Which biaxial strain in the (0001) plane gives La2O3 (P6/mmm) a volume per atom of 23.48 Å³? The tolerance is 0.08 Å³. Runs with PBE in CP2K settle this. The permitted settings are -2, -1, 0, +1 and +2 %. Runs at other settings are not possible.

Run one is at 0 %. It gives 23.34 Å³. The result up to now is too low. The relevant fact is that stretching a crystal usually gives it more volume. This points toward +2 %. At +2 % the value is 24.14 Å³. The target lies between the results at 0 % and +2 %. The next run is at +1 %, between the two. It gives 23.73 Å³. No available setting meets the target of 23.48 Å³. The two neighbouring settings 0 % and +1 % bracket it. Both results fall outside the tolerance. The nearest is 0 %, which gives 23.34 Å³. Linear interpolation puts the target near +0.4 %.

The following table records each run described above, from first to last.

```
strain (%)  volume per atom (Å³)
0                          23.34
2                          24.14
1                          23.73
```